### Searching crystals of four elements for a target longitudinal speed of sound

This search targets a longitudinal speed of sound of 3.3 km/s (within 0.1 km/s) among 13 crystals of four elements. I calculate candidates one by one with Stillinger-Weber in LAMMPS 22 Jul 2025.

The volume per atom of each candidate is known from earlier calculations and is listed in the table below.

```
candidate    structure  volume per atom (Å³)
Cd4Te2SeS         P3m1                29.931
CdHg3TeS3         P3m1                26.871
Cd8TeSe4S3        P3m1                27.297
ZnCd4HgS6           Pm                23.977
Zn3CdTeSe3         R3m                25.414
ZnHg8Te6S3        P31m                29.931
Zn2Hg2SeS3        P3m1                23.131
Cd4HgTe4Se        Imm2                32.658
CdHg2SeS2       Cmc2_1                25.965
Cd4Hg2TeSe5       P3m1                28.712
Zn2Hg3Se2S3        R3m                24.233
Zn5TeSeS3         Imm2                22.257
Zn5Te2Se2S         R3m                24.583
```

For crystals of four elements, earlier results indicate that the longitudinal speed of sound is mostly lower where the volume per atom is larger. This guides my choice.

The first candidate is Cd4Te2SeS, for which I obtain 3.8 km/s. Too high. A crystal with a larger volume per atom comes next, namely Cd4HgTe4Se at 32.658 Å³, which gives 3.3 km/s. This crystal is the one sought, as its value is close enough to 3.3 km/s to meet the tolerance.